For Cd5Se2S3 (Cm), the aim is to find the share of Cd replaced by Zn at which the band gap comes to 0.77 eV, within 0.04 eV, using PBE calculations in the unnamed code. Within this work, runs are possible at 0, 40, 60, 80 and 100 % and at no other settings.

First, 40 % is tried, giving 0.94 eV. The value is too high. Which way to move is not yet known from one run, so 60 % is tried next and gives 1.16 eV. Going the other way, the next run is at 0 % and gives 0.74 eV. With this value inside the tolerance, the search is complete after three runs.